Here's the question. At what pressure does the volume per atom of InAuTeS (R3m) reach 25.87 Å³, within 0.10 Å³? We answer it with PET-MAD-S 1.6 calculations in UPET. Runs are possible at 0, 1.5, 3 and 4.5 GPa. That's the full list.

Let's begin at 0 GPa. We get 28.14 Å³. So far the value is too high. We know that pressure lowers the volume per atom. So the next setting is 3 GPa. It gives 26.48 Å³. The straight line through the last two results reaches the target near 4.1 GPa. So next is 4.5 GPa, the closest we have. That gives 25.88 Å³. So the answer is 4.5 GPa, with 25.88 Å³. We needed three runs to get there.